Which pressure gives Sb2Te3 (R-3m) a lattice parameter a of 4.20 Å? We accept results within 0.01 Å. The calculations use UPET 0.3.1 with PET-MAD-S 1.6+D3(BJ). The available settings are 0, 2, 4 and 8 GPa. Runs at any other setting are not possible.

We begin with 4 GPa and obtain 4.15 Å. From physics we know that pressure usually shortens the lattice parameters. The current value is too low, so we move to 2 GPa. The result is 4.20 Å. It is within the tolerance. So two runs were enough to reach the target.